This section determines the pressure at which H9C11O (P-1) attains a band gap of 1.750 eV, within 0.009 eV, using LDA calculations carried out in VASP. Geometries were taken from an earlier relaxation with rVV10. Calculations are available at 0, 1, 2, 3 and 4 GPa and at no other settings.

The search opens with a run at 3 GPa, which gives 1.769 eV.

With only one value, and that one above the target, the direction of the next step is not yet known. A run at 1 GPa is therefore added, giving 1.837 eV.

A straight line through the last two runs reaches the target at about 3.6 GPa. The nearest available setting is 4 GPa, which gives 1.722 eV.

Although the results for the neighbouring settings 3 GPa and 4 GPa enclose the target of 1.750 eV, both remain outside the tolerance. The best of them is 3 GPa, which gives 1.769 eV. By linear interpolation the target would be reached at about 3.4 GPa.